At which strain along [100] under uniaxial stress does the effective hole mass of ZrHf2TiO8 (Cmm2) reach 2.09 mₑ, within 0.01 mₑ? We answer this with a series of PBE calculations in GPAW. Only the settings -3, -2, -1 and 0 % were available for the calculations, and any answer must be drawn from them.

Starting at 0 %, the calculation returns 2.17 mₑ.

With the first run at a limit of the range and its value too high, the search could move in one direction only. It turned next to -2 %, and the result was 2.03 mₑ.

A straight line through the last two runs reaches the target at about -1.1 %. The nearest available setting is -1 %, which gives 2.09 mₑ.

That is close enough to the target of 2.09 mₑ, and the search is complete after three runs.

For reference, the runs discussed so far are gathered below in the sequence in which they were performed.

| strain (%) | hole mass (mₑ) |
|---|---|
| 0 | 2.17 |
| -2 | 2.03 |
| -1 | 2.09 |